### BeSe (zinc blende): finding the strain along [111] under uniaxial stress that gives the wanted transverse strain

I looked for the strain along [111] under uniaxial stress that gives BeSe (zinc blende) a transverse strain of 0.258 %, allowing 0.030 % either way. The calculations use PBEsol in VASP 6.6.1. The available runs cover -1.5, -0.75, +0.75 and +1.5 % and nothing in between.

The run at −0.75 % comes out at 0.131 %. At this point the value was too low, and it is known that a crystal that is stretched in one direction usually shrinks across it. Following that, I tried −1.5 %, which gave 0.267 %. This result meets the target within the tolerance, and two runs were enough. By interpolation between runs, the value would be exactly 0.258 % at about −1.450 %.